Selecting from crystals of space group Immm that contain magnesium by density

Calculations with PBE in the unnamed plane-wave code, one candidate at a time, are to find which of 10 crystals of space group Immm that contain magnesium has a density of 1.78 g/cm³ within 0.10 g/cm³. For all candidates, the mean atomic mass is known in advance:

| candidate | mean atomic mass (u) |
|---|---|
| MgCdSeS2 | 55.96 |
| Mg2GeN2 | 29.85 |
| Mg3Zn2O5 | 28.37 |
| Mg3ZrN3 | 29.45 |
| Mg3Se | 37.97 |
| Mg2Cl | 28.02 |
| MgH2 | 8.77 |
| Mg2GeN | 33.81 |
| MgCd2Te3 | 105.32 |
| Mg | 24.30 |

For crystals of space group Immm that contain magnesium, earlier results show that a higher mean atomic mass mostly goes with a higher density, and this guides the choice.

1. The search starts with Mg2GeN, which gives 3.40 g/cm³.
2. Too high. Moving to a lower mean atomic mass, the next candidate is MgH2 (8.77 u), which gives 1.62 g/cm³.
3. The result is too low, which points to a higher mean atomic mass. The next candidate is therefore Mg, with a mean atomic mass of 24.30 u, and it gives 1.74 g/cm³.

The result meets the target of 1.78 g/cm³ within the tolerance, so this is the crystal sought.